**Screening crystals that contain gallium by formation energy**

Among 8 crystals that contain gallium, we look for one with a formation energy of −2.3358 eV/atom within 0.0800 eV/atom. SevenNet-0+D3(BJ) calculations in SevenNet handle one candidate after the other.

Each candidate comes with a known mean atomic mass, listed below.

| candidate | mean atomic mass (u) |
|---|---|
| AlGaIn2P4 (R3m) | 56.28 |
| GaInTeSe (P3m1) | 97.78 |
| Ga3InAs4 (Cm) | 77.96 |
| GaAlN2 (Cm) | 31.18 |
| GaInS2 (P6_3mc) | 62.17 |
| BaGa2O4 (P6_322) | 48.68 |
| GaInSeS (R3m) | 73.89 |
| BaAlGaO4 (P6_3) | 42.58 |

This trend holds for crystals that contain gallium in earlier results: as the mean atomic mass gets higher, the formation energy mostly gets higher. It guides which candidate comes next.

The first candidate is GaInTeSe, with a formation energy of −0.3765 eV/atom. That is too high, so the next candidate has a lower mean atomic mass: AlGaIn2P4, at 56.28 u. It gives −0.3062 eV/atom. Contrary to the rule of thumb, AlGaIn2P4 moves the result away from the target, so the mean atomic mass does not tell the whole story. Since the value is too high, we move to a lower mean atomic mass and calculate BaAlGaO4 (42.58 u), which yields −2.7153 eV/atom. A linear estimate from the last two results places the target near a mean atomic mass of 44.74 u. The closest remaining candidate is BaGa2O4, at 48.68 u, which yields −2.2871 eV/atom. This is the crystal the search looks for, so the search stops.